**A crystal with a target transverse speed of sound among crystals of space group P4mm**

To find which of 16 crystals of space group P4mm reaches a transverse speed of sound of 3.002 km/s (within 0.060 km/s), I ran PET-OMat-S in UPET on one candidate after another. These are the candidates and their mean atomic mass, which I already had.

```json
[
  {"candidate": "MnCr3AlGa", "mean atomic mass (u)": 51.27},
  {"candidate": "Al3CuPtRh3", "mean atomic mass (u)": 81.04},
  {"candidate": "NbW2Mo", "mean atomic mass (u)": 139.13},
  {"candidate": "NbGaRhRu", "mean atomic mass (u)": 91.65},
  {"candidate": "TaAlNiRu", "mean atomic mass (u)": 91.92},
  {"candidate": "MnFe4Co2Ni3", "mean atomic mass (u)": 57.23},
  {"candidate": "VCr2WN2", "mean atomic mass (u)": 61.13},
  {"candidate": "FeCo2Ni", "mean atomic mass (u)": 58.10},
  {"candidate": "MnFe3Ni2Pd2", "mean atomic mass (u)": 69.09},
  {"candidate": "MnCo2Ni", "mean atomic mass (u)": 57.87},
  {"candidate": "Fe6Co6NiPt", "mean atomic mass (u)": 67.32},
  {"candidate": "Ba2Sr2TeSe3", "mean atomic mass (u)": 101.80},
  {"candidate": "CoNi3Pt4", "mean atomic mass (u)": 126.92},
  {"candidate": "Fe2Co3Pt3", "mean atomic mass (u)": 109.22},
  {"candidate": "Co3Cu3Pt2", "mean atomic mass (u)": 94.70},
  {"candidate": "TaAlCoNi", "mean atomic mass (u)": 81.39}
]
```

Among crystals of space group P4mm, a higher mean atomic mass has mostly gone with a lower transverse speed of sound in earlier results. I relied on that when picking candidates. First I calculated TaAlNiRu and got 2.349 km/s. The value is too low, so FeCo2Ni is tried next for its lower mean atomic mass of 58.10 u. It gives 3.029 km/s. This crystal is the one I was searching for.